## Dependence of the mean nearest-neighbour distance of Te (Pm-3m) on pressure

The pressure at which Te (Pm-3m) attains a mean nearest-neighbour distance of 3.1247 Å, within 0.0050 Å, is sought through calculations with MACE-MPA-0 in MACE. Results are available solely for 0, 1.5, 3 and 4.5 GPa.

At 4.5 GPa the result is 3.1001 Å.
The result is too low, and because pressure usually brings the atoms closer together, the correction points toward 3 GPa. The run there gives 3.1270 Å.
The result matches the target of 3.1247 Å within the tolerance, so the search ends after two runs.
Interpolation between the runs places the exact value of 3.1247 Å at about 3.13 GPa.